Search over pressure for the target lattice parameter a of AlB3N4 (Pmm2)

At which pressure does the lattice parameter a of AlB3N4 (Pmm2) come to 2.617 Å, within 0.001 Å? Calculations with rev-vdW-DF2 in VASP 6.6.1 answer this. The accessible settings are limited to 0, 1.5, 3, 4.5 and 6 GPa.

The search starts at 3 GPa, which gives 2.621 Å. Status: too high. Because pressure usually shortens the lattice parameters, the search moves to 6 GPa, which yields 2.613 Å.

A straight line through the last two runs reaches the target at about 4.5 GPa. The nearest available setting is 4.5 GPa, which gives 2.617 Å. The result meets the target of 2.617 Å within tolerance. The search ends after three runs.